For Ba2TiSnO6 (P4/mmm), the biaxial strain in the (001) plane giving a mean nearest-neighbour distance of 2.146 Å within 0.001 Å is located with PBEsol calculations in VASP 6.6.1. Results can be obtained at -2.25, -1.5, -0.75 and 0 % and at no intermediate or additional settings.

The calculation at 0 % yields 2.163 Å. It is known that stretching a crystal usually moves its atoms apart. With the current value too high, -0.75 % was therefore chosen next, and 2.155 Å was obtained. Linear estimation from the last two runs gives about -1.59 %. The run is made at -1.5 %, the closest available, with the result 2.146 Å. Since the target is reached within the tolerance, the search is complete.